# Finding the biaxial strain in the (110) plane that gives AlAs (zinc blende) a target band gap

For AlAs (zinc blende), we look for the biaxial strain in the (110) plane at which the band gap comes to 2.00 eV within 0.02 eV. All runs use HSE06@PBE and are done in GPAW. All calculations start from structures relaxed earlier with PBEsol. Runs can be done at -2.4, -1.6, -0.8 and 0 %, but not at any setting in between or beyond.

At 0 %, the first result is 2.09 eV. Starting at one end of the range gave a value above what we want. From here the search can only go one way, so we try −1.6 %. The result is 1.87 eV. A straight line through the last two runs reaches the target at about −0.65 %. The nearest available setting is −0.8 %, which gives 1.99 eV. That meets the target of 2.00 eV. The search is complete after three runs.